# Tuning the transverse strain of CoPtSi2 (Pmc2_1) by strain along [100] under uniaxial stress

Using PBE in VASP, I searched for the strain along [100] under uniaxial stress at which CoPtSi2 (Pmc2_1) has a transverse strain of -0.796 %, within 0.080 %. Only the settings -2.4, -1.2, +1.2 and +2.4 % are open to calculation here.

The first run, at -1.2 %, gives 0.435 %. So far the value is too high. Since a crystal that is stretched in one direction usually shrinks across it, I moved to +1.2 %, which gives -0.387 %. A straight line through the last two runs reaches the target at about +2.4 %. The nearest setting available is +2.4 %, which gives -0.754 %. I accepted this value, since it lies within the tolerance, and made no further runs.